### Matching a target change in volume per atom among point defects in crystals that contain gallium

We search 13 point defects in crystals that contain gallium for one with a change in volume per atom of −1.114 % within 0.100 %, calculating the change in volume per atom with PBE+D3(BJ) in the unnamed code for one candidate at a time. We collect the distance to the site's neighbours of the candidates, taken from earlier calculations, in the following table.

```
candidate    crystal structure                                                                defect  mean distance to neighbours (Å)
GaInSe2                     Pm                                            Mg-doped, cell of 32 atoms                             2.61
Ga3InTe2Se2               P3m1                                            Al-doped, cell of 32 atoms                             2.47
Al3Ga5Se8                 P3m1                                                              16.7% Cd                             2.62
GaInS2                     R3m                                            Hg-doped, cell of 28 atoms                             2.58
GaSe                  P6_3/mmc                                                                25% Bi                             2.81
Ga2In2TeSe3                 Cm      P-doped, +1% biaxial strain in the (100) plane, cell of 32 atoms                             2.44
Ga4TeSe3                  P3m1  Br-doped, +2.4% biaxial strain in the (0001) plane, cell of 32 atoms                             2.77
Ga3InSe3S                 P3m1    Cd-doped, +2% biaxial strain in the (0001) plane, cell of 32 atoms                             2.61
Ga3InSeS3                 P3m1                                            As-doped, cell of 32 atoms                             2.40
GaIn3Se3S                 P3m1    Sb-doped, −3% biaxial strain in the (0001) plane, cell of 32 atoms                             2.79
Ga4TeSe2S                 P3m1                                            Sb-doped, cell of 32 atoms                             2.60
Ga3InS4                   P3m1                                                              2.78% Cl                             2.55
GaIn3Te2Se2               P3m1                                            Pb-doped, cell of 32 atoms                             2.96
```

Earlier results for point defects in crystals that contain gallium show that those with a larger distance to the site's neighbours mostly have a larger change in volume per atom, and this trend guides the choice among the candidates.

We start with Mg-doped GaInSe2, whose change in volume per atom comes out at 0.170 %.

To bring the value down, we select Al-doped Ga3InTe2Se2, whose distance to the site's neighbours of 2.47 Å is smaller, and obtain −0.971 %.

The last two results place the target at a distance to the site's neighbours of about 2.45 Å on a straight line. Nearest among the remaining crystals is P-doped Ga2In2TeSe3 (2.44 Å), which gave −1.669 %.

Search terminated without result. From the results so far and the search rule, the sought crystal should have a distance to the site's neighbours between 2.44 Å and 2.47 Å. None of the untried candidates falls in this interval. Closest value obtained: −0.971 %, for Al-doped Ga3InTe2Se2.